Target for this search: an effective hole mass of 2.176 mₑ, within 0.040 mₑ, among 15 crystals that contain indium. The candidates are calculated one by one with r2SCAN in VASP.

The table below lists the band gap of the candidates, taken from previous calculations.

| candidate | band gap (eV) |
|---|---|
| Ga5In2As7 (Cm) | 0.51 |
| YScIn2N4 (Pm) | 1.61 |
| Al5GaIn2As8 (Imm2) | 1.14 |
| AlIn5SbAs3P2 (P1) | 0.55 |
| AlGaIn2S5O (Cm) | 1.04 |
| InAsO3 (R3m) | 3.37 |
| ScAl2In3N6 (P2/m) | 1.47 |
| Sc2In2BN5 (R3m) | 1.31 |
| Sc4AlIn2N7 (I4mm) | 0.52 |
| AlIn5As5P (Pmm2) | 0.47 |
| AlIn4As4P (Imm2) | 0.57 |
| AlIn3As4 (Pm) | 0.61 |
| AlIn7AsP7 (Pm) | 1.07 |
| In5As2P3 (C2) | 0.64 |
| GaIn2SbP2 (P3m1) | 0.41 |

The choice is guided by a trend seen in earlier results for crystals that contain indium: where the band gap is larger, the effective hole mass is mostly larger as well.

1. The search began with In5As2P3. Its effective hole mass came out as 0.114 mₑ.
2. Too low. Following the rule of thumb, InAsO3 was chosen next for its larger band gap of 3.37 eV, and it gave 2.191 mₑ.

This identifies the crystal in question, and no further candidates were examined.